At which shear strain between [001] and [110] does the band gap of Si3Ge4Sn (I-42m) reach 0.87 eV, within 0.01 eV? HSE06@PBE calculations in GPAW answer this. The geometries used here had been relaxed with PBEsol. Calculations are available only at the following settings: 0, +1.2, +2.4 and +3.6 %.

The first run, at 0 %, gives 0.97 eV.

A value that is too high at an extreme setting leaves one direction open. The search moves to +1.2 %, which gives 0.95 eV.

Still short of the target, the next run goes further, to +3.6 %, and yields 0.73 eV.

The last two runs, joined by a straight line, meet the target at about +2.1 %. The run at +2.4 %, the nearest available, gives 0.87 eV.

With this value inside the tolerance, the search is complete after four runs.